Which biaxial strain in its plane gives Ge2Sn2Te3Se (single layer) a band gap of 0.28 eV, within 0.01 eV? We find out by calculation with r2SCAN+rVV10 in VASP. Structure relaxation was done separately, with rev-vdW-DF2. Only the settings -0.8, 0, +0.8 and +1.6 % are open to us.

First run: at 0 %, the result is 0.34 eV. Too high so far. We cannot yet tell which way to move. The second run, at +0.8 %, yields 0.40 eV. Fitting a straight line to the last two runs gives about −0.80 %. So the next run is at −0.8 %. It gives 0.28 eV. That result is close enough to the target of 0.28 eV. The search stops here.